Finding the biaxial strain in the (010) plane that gives Zn4TeSeS2 (Pmm2) the minimum direct gap we want

You wanted to know at which biaxial strain in the (010) plane Zn4TeSeS2 (Pmm2) has a minimum direct gap of 1.055 eV, to within 0.006 eV. I ran PBEsol in VASP at several settings to find out. The setup allows runs at -3, -2, -1 and 0 %, but not at any other setting.

First I tried 0 % and got 1.111 eV. After the first result came back too high at an end of the range, the search could only go one way. -2 % was next in line and returned 1.052 eV.

With that, the target of 1.055 eV is met within the tolerance, and the search is done. An interpolation between the runs places exactly 1.055 eV at about -1.90 %.